Al2SbP (R3m): the pressure is sought at which the maximum zone-centre phonon frequency without LO shift equals 419.5 cm⁻¹ within 3.0 cm⁻¹. Runs use PET-OMat-S in UPET. The available settings are limited to 0, 2, 4, 6 and 8 GPa.

At 0 GPa the result is 404.1 cm⁻¹. The first run used the setting at one end of the range, and its value came out too low. That leaves only the settings on one side, so 4 GPa is tried next. It gives 431.7 cm⁻¹. By a linear estimate the target lies at about 2.2 GPa. The next run is at the nearest available setting, 2 GPa: 418.5 cm⁻¹. The result lies within tolerance. Total: three runs.